At which biaxial strain in the (11-20) plane does the volume per atom of HgS (P3_221) come to 25.146 Å³? The answer is found by calculations with rev-vdW-DF2 in Quantum ESPRESSO. A deviation of up to 0.050 Å³ is accepted. Only the settings -1.5, -0.75, 0, +0.75 and +1.5 % are available for runs.

The search starts at 0 %. The result is 24.600 Å³. The current value is too low. It is known that stretching a crystal usually gives it more volume. The search therefore moves to +0.75 %, which gives 24.857 Å³. A straight line through the last two runs reaches the target at about +1.59 %. The nearest available setting is +1.5 %. The run at +1.5 % gives 25.119 Å³. The run at +1.5 % gives 25.119 Å³. This meets the target of 25.146 Å³. The search took three runs.